At which biaxial strain in the (0001) plane does TiAsCl (P3m1) reach an in-plane stress of 0.6 GPa, to within 0.1 GPa? This is settled by PBE+D3(BJ) calculations run in VASP 6.6.1. Of all possible settings, only -1, -0.5, +0.5 and +1 % can be used in a run.

The search starts at -1 %, which gives -1.3 GPa. Because more stretching needs more tensile stress, a value that is too low means stepping toward -0.5 %. Result: -0.6 GPa.

A straight line through the last two runs reaches the target near +0.36 %. The nearest available setting is +0.5 %, which gives 0.6 GPa. Close enough to 0.6 GPa. Done after three runs.